Runs with PBEsol in VASP 6.6.1 are used to find the biaxial strain in the (001) plane at which LuIn3 (Cu3Au type) reaches a mean nearest-neighbour distance of 3.1614 Å. A deviation of up to 0.0060 Å is accepted. Calculations can be done for -3.6, -2.4, -1.2 and 0 % and for no other setting.

A run at 0 % comes first. It gives 3.1991 Å. The value so far is too high. We know that stretching a crystal usually moves its atoms apart. This points to -2.4 % as the next setting. It gives 3.1223 Å.

Drawing a straight line through the last two results gives about -1.2 %. The nearest setting we can use is -1.2 %. There the value is 3.1607 Å. This is close enough to the target of 3.1614 Å. The search is complete.